The task is to identify which of 9 crystals that contain tin has a maximum zone-centre phonon frequency without LO shift within 20.0 cm⁻¹ of 618.5 cm⁻¹, calculating the maximum zone-centre phonon frequency without LO shift with LDA in SIESTA 5.4.2 for one candidate at a time. The mean atomic mass of each candidate, known beforehand, is listed here.

| candidate | structure | mean atomic mass (u) |
|---|---|---|
| SnS2 | CdI2 type | 60.94 |
| HfSnSe2S2 | P2/m | 86.54 |
| MgZnSn2O6 | R3 | 42.31 |
| In2NiSn | Heusler | 101.76 |
| Sn3TeSeS | P3m1 | 99.13 |
| SnSO | P2_13 | 55.59 |
| TiSn2S6 | C2/m | 53.07 |
| MgSnSeC | R3m | 58.50 |
| SnSe | rock salt | 98.84 |

Earlier results show a trend for crystals that contain tin. Those whose mean atomic mass is higher mostly have a lower maximum zone-centre phonon frequency without LO shift, and this guides the selection.

1. The search begins with HfSnSe2S2, which gives 308.7 cm⁻¹.
2. To bring the value up, TiSn2S6 is chosen for its lower mean atomic mass of 53.07 u. It yields 349.7 cm⁻¹.
3. Too low. Next is MgZnSn2O6, whose mean atomic mass is lower at 42.31 u. Result: 631.2 cm⁻¹.

This crystal fits the requirement within the tolerance, which completes the search after three runs.